Calculations with r2SCAN+SOC in the unnamed code show at which biaxial strain in the (100) plane the band gap of Si2GeO6 (C222) comes to 5.027 eV, within 0.040 eV. These calculations start from structures relaxed beforehand with r2SCAN. The calculations can be done at 0, +1.2, +2.4 and +3.6 % only.

First, a run at 0 %. It gives 5.412 eV. The search started from an extreme setting. That run gave a value that was too high. All remaining settings therefore lie on one side. The next choice was +1.2 %, which gave 5.285 eV. The last two runs define a straight line. It meets the target near +3.6 %. The nearest setting we can use is +3.6 %, which gives 4.927 eV. A straight line through the last two runs reaches the target at about +2.9 %. The nearest available setting is +2.4 %. It gives 5.123 eV. Between the neighbouring settings +2.4 % and +3.6 %, the result passes the target of 5.027 eV. Neither result is within the tolerance. The closest value is 5.123 eV, from +2.4 %. A straight line between the two points meets the target at about +3.0 %.

The runs are collected below in the order in which they were done.

| strain (%) | band gap (eV) |
|---|---|
| 0 | 5.412 |
| 1.2 | 5.285 |
| 3.6 | 4.927 |
| 2.4 | 5.123 |